## Tuning the volume per atom of Si2CO6 (C2) by pressure

Looking for the pressure that gives Si2CO6 (C2) a volume per atom of 9.65 Å³ (within 0.04 Å³). Using LDA in CP2K 2026.2. Settings are limited to 0, 2, 4, 6 and 8 GPa. Other values cannot be run.

At 0 GPa the value is 9.85 Å³. The result is too high. From physics, pressure lowers the volume per atom. So the search goes to 4 GPa. It gives 9.47 Å³. A line through the last two points hits the target near 2.1 GPa. Closest option is 2 GPa. Got 9.65 Å³. This is within the tolerance of the target. The search ends.